We search for the biaxial strain in the (001) plane that brings the maximum zone-centre phonon frequency without LO shift of AmO2 (fluorite) to 439.51 cm⁻¹. The tolerance is 0.90 cm⁻¹. All runs use r2SCAN in VASP. The runs are limited to 0, +0.75, +1.5 and +2.25 %.

At +2.25 %, the first run yields 457.38 cm⁻¹.

The first run sat at the edge of the available settings. Its value came out too high. All remaining candidates lie on one side, and +1.5 % is next. It yields 452.28 cm⁻¹.

A linear estimate from the last two runs points to about -0.38 %. We run at 0 %, the closest setting available. The result is 440.00 cm⁻¹.

The tolerance is met, so the search ends. It took three runs in total.

The runs appear below in the order in which they were carried out.

```
strain (%)  max. phonon at Γ, no LO shift (cm⁻¹)
2.25                                      457.38
1.5                                       452.28
0                                         440.00
```